## Searching crystals that contain hafnium for a wanted density

The question was which of 13 crystals that contain hafnium had a density of 5.603 g/cm³, within 0.300 g/cm³. We calculated the density one candidate at a time, with MACE-MPA-0 in MACE 0.3.16.

We already had the mean atomic mass of all candidates. Here it is.

| candidate | mean atomic mass (u) |
|---|---|
| HfW (CsCl type) | 181.2 |
| ZrHfSe4 (Cmmm) | 97.6 |
| HfNb2N3 (I4/mmm) | 67.7 |
| Na2Hf3Cl8 (R3m) | 66.5 |
| HfSiO4 (Fmmm) | 45.1 |
| ZrHfSiO6 (P2) | 43.8 |
| HfNbCN (P3m1) | 74.4 |
| Mg2HfSn2O8 (C2/m) | 45.6 |
| HfTiSn2O8 (I-42m) | 49.3 |
| ZrHfSiGeO8 (Cm) | 41.5 |
| SmHfSi (I4/mmm) | 119.0 |
| ZrHf2O6 (C222) | 60.5 |
| HfTiV2O8 (P2) | 38.0 |

Earlier results for crystals that contain hafnium showed a pattern. Those with a higher mean atomic mass mostly had a higher density. This guided the choice. The first candidate was ZrHfSe4. Its density came out as 6.028 g/cm³. Too high. The next candidate needed a lower mean atomic mass. HfNbCN had 74.4 u and gave 10.658 g/cm³. This time the rule of thumb failed. HfNbCN was further from the target. So mean atomic mass was not all that counted, and we continued. Since the value is too high, HfTiV2O8 is tried next, having a lower mean atomic mass of 38.0 u. It yields 5.121 g/cm³. The linear estimate gave a mean atomic mass of about 41.2 u. ZrHfSiGeO8, at 41.5 u, was the nearest candidate left. Its result was 5.698 g/cm³. This crystal met the target of 5.603 g/cm³. The search ended.